# Selection of crystals of 5 elements by mean nearest-neighbour distance

Which of 12 crystals of 5 elements has a mean nearest-neighbour distance of 2.76 Å, within 0.03 Å? The mean nearest-neighbour distance is calculated for one candidate at a time with r2SCAN in VASP 6.6.1.

Known values of mean atomic mass for the candidates are as follows.

| candidate | structure | mean atomic mass (u) |
|---|---|---|
| Mg2Ge2Te3SeS2 | Cm | 72.0 |
| ZrWSn2Se4S4 | P2 | 79.7 |
| Mg2Zn2SiSnO8 | C2/m | 32.4 |
| AlGaInBiSb4 | Aem2 | 113.4 |
| HfTiNb2C2N2 | P3m1 | 58.0 |
| LiTiSnBiO6 | R3 | 47.8 |
| ZrWSn2Se4S4 | C2/m | 79.7 |
| HfSiGePbO8 | P-1 | 51.2 |
| GaIn3Sb2AsP | Pmm2 | 95.4 |
| CdAg2SnSe2S2 | Ama2 | 83.6 |
| Ag2HgGeTe3Se | Aem2 | 118.8 |
| Cd2GeSnAsP3 | Cm | 73.0 |

For crystals of 5 elements, earlier results indicate that the mean nearest-neighbour distance mostly rises with the mean atomic mass: a higher mean atomic mass usually means a larger mean nearest-neighbour distance. This informs the selection. Calculation begins with Mg2Ge2Te3SeS2, whose mean nearest-neighbour distance is 2.53 Å. To raise the result, GaIn3Sb2AsP, with a higher mean atomic mass of 95.4 u, is calculated next: 2.59 Å. Since the value is too low, AlGaInBiSb4 follows, with its higher mean atomic mass of 113.4 u. The result is 2.76 Å. This crystal meets the criterion, and the search concludes after three runs.